The aim is to identify the pressure for which the lattice parameter c of ZrHfSe4 (I-4m2) equals 10.355 Å to within 0.040 Å. This is addressed by calculations with VASP at the PBEsol level. Runs are possible at 0, 1.5, 3 and 4.5 GPa only, and no other settings were considered.

Starting at 0 GPa, the calculation yields 10.924 Å. The last value was found to be too high. This points to the side of 3 GPa, because pressure usually shortens the lattice parameters, and a value of 10.370 Å was obtained with that setting. The result therefore agrees with the target of 10.355 Å within the tolerance, so no further runs were made. In total, two runs were required.